# Maximum zone-centre phonon frequency without LO shift of Hf2CN (P4/mmm) as a function of biaxial strain in the (001) plane

For Hf2CN (P4/mmm), which biaxial strain in the (001) plane gives a maximum zone-centre phonon frequency without LO shift of 616 cm⁻¹? Within 3 cm⁻¹ is close enough. Calculations with PBEsol in VASP will tell. Only a fixed set of settings is allowed: -2.4, -1.6, -0.8 and 0 %.

A first calculation at 0 % gives 555 cm⁻¹. Starting at an extreme setting gave a value that was too low. Only one direction is now open. The next run uses -1.6 % and returns 594 cm⁻¹. A linear estimate from the last two points puts the target near -2.50 %. We run at -2.4 %, the closest setting on offer, and get 616 cm⁻¹. The target is met, so the search finishes.